Tuning the density of Ta2O5 (Cmmm) by biaxial strain in the (001) plane

For Ta2O5 (Cmmm), we need the biaxial strain in the (001) plane at which its density comes to 7.711 g/cm³ within 0.020 g/cm³. We find it with LDA runs in VASP. Runs can only be done at -1.6, -0.8, 0, +0.8 and +1.6 %.

At +0.8 %, the first result is 7.590 g/cm³. So far the result is too low. Given that stretching a crystal usually lowers its density, -0.8 % is the natural next step, and it gives 7.823 g/cm³. Drawing a straight line through the last two points puts the target near -0.03 %. We run the closest available setting, 0 %, and get 7.706 g/cm³. That is close enough to the target of 7.711 g/cm³, and the search stops here.